This search went through 14 crystals that contain selenium to find one with a band gap of 2.12 eV, within 0.08 eV, with the band gap obtained for each candidate in turn from PBE+D3 calculations in Quantum ESPRESSO 7.5. The crystal structures had been relaxed beforehand with PBE. The following table lists the mean atomic mass, already known for each candidate.

| candidate | structure | mean atomic mass (u) |
|---|---|---|
| Zn3Cd2Se2S3 | R3m | 67.5 |
| CuSbSe2 | R3m | 85.8 |
| K2Se | antifluorite | 52.4 |
| ZnHgSe2 | P6_3mc | 106.0 |
| MgZnSe2 | R3m | 61.9 |
| GaInCdSe4 | I-4 | 87.5 |
| Mg4Te3Se | Cm | 69.9 |
| ZnCdTeSe | R3m | 96.1 |
| ZnBeCd2Se4 | Pm | 76.9 |
| ZnHgSeS | P3m1 | 94.3 |
| ZnPbTeSe | R3m | 119.8 |
| Zn4CdSe5 | I-4m2 | 76.9 |
| Mg2SeS | P3m1 | 39.9 |
| Zn3Hg2Se2S3 | R3m | 85.1 |

We used a trend seen in earlier results for crystals that contain selenium: a higher mean atomic mass mostly went with a smaller band gap.

The first candidate was ZnHgSe2, whose band gap came out at 0.00 eV. Because the last result was too low, K2Se, with a lower mean atomic mass of 52.4 u, was calculated next and gave 2.09 eV. This crystal met the requirement, and no further candidates were checked.